Target: a volume per atom of 14.238 Å³ (tolerance 0.010 Å³) for MgZnBrN (R3m), adjusted through the pressure. Method: LDA, CP2K 2026.2. Within this data set, the setting takes the values 0, 0.5, 1 and 1.5 GPa only.

Starting at 0.5 GPa, the calculation gives 14.391 Å³. The result is too high. The side of the next step is fixed by the fact that pressure lowers the volume per atom, and the run at 1 GPa gave 14.312 Å³. Drawing a straight line through the last two points places the target at about 1.47 GPa. The run at 1.5 GPa, the nearest available setting, gives 14.237 Å³. The result agrees with the target of 14.238 Å³ within the tolerance, so no further runs were made.

The complete set of runs, in the order performed, is given in the following table.

```
pressure (GPa)  volume per atom (Å³)
0.5                           14.391
1                             14.312
1.5                           14.237
```